Which shear strain between [0001] and [1-100] brings the mean nearest-neighbour distance of ZnTe (P6_422) to 2.690 Å, within 0.002 Å, can be answered with r2SCAN calculations in the unnamed plane-wave code, and that is what was done here. Runs are only possible at 0, +2.25, +4.5 and +6.75 %, so the answer has to come from one of those settings.

The search begins at +6.75 %, which gives 2.648 Å. The first run used the setting at the very end of the range, and its result was too low, so the search continued with the settings on the only side left, beginning with +2.25 %. It gave 2.676 Å.

A straight line through the last two runs reaches the target at about 0.0 %. The nearest available setting is 0 %, which gives 2.691 Å. That falls within the tolerance, so no further runs are needed.